### Screening crystals of three elements by mean nearest-neighbour distance

Which of 11 crystals of three elements has a mean nearest-neighbour distance of 2.090 Å, within 0.030 Å? We calculate the mean nearest-neighbour distance for one candidate at a time, with PBEsol in VASP.

Each candidate comes with a known mean atomic mass, listed below.

| candidate | mean atomic mass (u) |
|---|---|
| MnNi2Pt3 (P2/m) | 126 |
| ZrHf3Se8 (P2/m) | 105 |
| HgSbAs (R3m) | 132 |
| VMoN2 (P6_3/mmc) | 44 |
| PdAs2O6 (P-31m) | 39 |
| CuAgPt (P3m1) | 122 |
| CoPtMo2 (P3m1) | 111 |
| NiAgSn2 (P-3m1) | 101 |
| AlSbN2 (R-3m) | 44 |
| ZnHg2Te3 (P3m1) | 142 |
| Fe2PdPt (P3m1) | 103 |

Earlier results for crystals of three elements show that those with a higher mean atomic mass mostly have a larger mean nearest-neighbour distance. We use this to guide the choice.

Fe2PdPt goes first. It gives 2.597 Å.

This is too high. So we pick a crystal with a lower mean atomic mass: PdAs2O6, with 39 u. It gives 1.896 Å.

The result lies below the target. The next candidate needs a higher mean atomic mass. We take VMoN2 (44 u) and get 2.097 Å.

So this crystal is the one we want. The search ends.